### Matching the lattice parameter a of SrInAs (P3m1) to a target by changing the share of Sr replaced by Na

The aim is to find the share of Sr replaced by Na at which SrInAs (P3m1) has a lattice parameter a of 4.44 Å, to within 0.01 Å. Calculations use BLYP+D3 in SIESTA 5.4.2. Runs are possible only at 0, 11.11, 16.67 and 25 %.

We start at 25 %. The result is 4.38 Å. The search started at an end of the range. That result is too low. The remaining settings all lie on one side. We run 16.67 % next and obtain 4.39 Å.

The direction was right, the step too short. We continue to 0 % and get 4.44 Å. That is close enough to 4.44 Å. No further runs are needed.